We look for a formation energy of -0.881 eV/atom, within 0.100 eV/atom, among 13 crystals of space group R3c. Each candidate gets its own PBE calculation in VASP.

Earlier calculations give the mean nearest-neighbour distance for each candidate. The values are listed below.

```
candidate  mean nearest-neighbour distance (Å)
LuYO3                                     2.20
MnGeSe3                                   2.53
LiNbS3                                    2.36
LaAlSe3                                   2.46
GaInS3                                    2.44
MnGeS3                                    2.35
KHgBr3                                    2.89
ZnSnS3                                    2.48
MnRuO3                                    1.97
MgTiO3                                    1.90
YScO3                                     2.11
MnGeO3                                    1.94
MgPbO3                                    2.10
```

Among crystals of space group R3c, those with a larger mean nearest-neighbour distance mostly have a higher formation energy. We use this trend to choose the next candidate.

For the first candidate, ZnSnS3, the formation energy is -0.378 eV/atom. Above target. We move to a smaller mean nearest-neighbour distance and calculate LiNbS3, at 2.36 Å. This gives -0.927 eV/atom. Its result meets the target of -0.881 eV/atom. This crystal is the answer.